Search over share of Te replaced by Se for a target maximum zone-centre vibration frequency in CdTe (zinc blende)

At what share of Te replaced by Se does the maximum zone-centre vibration frequency of CdTe (zinc blende) come to 149.1 cm⁻¹, within 2.0 cm⁻¹? To answer this, we carried out PET-OMAD-S calculations with UPET 0.3.1. Only the settings 0, 25, 50, 75 and 100 % are accessible in these calculations.

Starting at 25 %, we obtain 164.4 cm⁻¹. Because the value is too high and one run gives no direction, we made a second run at 50 %. This yields 172.6 cm⁻¹.

The value moved away from the target instead of toward it. A run on the other side, at 0 %, yields 148.1 cm⁻¹. This is within the tolerance of the target, and the search ends here. By interpolation between the runs, the exact value of 149.1 cm⁻¹ corresponds to about 1.5 %.